This search seeks the share of Ta replaced by Nb at which the Debye temperature of TaRuSb (half-Heusler) equals 324 K within 2 K, computed with PBEsol in VASP 6.6.1. The accessible settings are restricted to 0, 25, 50, 75 and 100 %.

We begin at 0 % and obtain 318 K. The opening run at an extreme setting came out too low, which leaves settings on one side only. At 50 %, the value is 332 K. The last two results, joined by a straight line, meet the target near 21 %. At 25 %, the closest available setting, the value is 325 K. This is within tolerance, and the search ends.